# MgCO3 (R-3c): finding the right biaxial strain in the (0001) plane for a target minimum optical phonon frequency

Goal for MgCO3 (R-3c): find the biaxial strain in the (0001) plane at which its minimum optical phonon frequency reaches 200.3 cm⁻¹, within 0.6 cm⁻¹. We calculate this with PBE in VASP. The available settings are limited to 0, +1, +2 and +3 %, and the answer must be sought among these.

At 0 % the first run comes out at 202.7 cm⁻¹. Since the first run already used an extreme setting and its value was too high, the search can only move one way. +2 % is next and gives 196.7 cm⁻¹.

A straight line through the last two runs hits the target at about +0.8 %. The nearest available setting is +1 %, which gives 200.6 cm⁻¹. This falls within the tolerance of the target, and the search ends after three runs.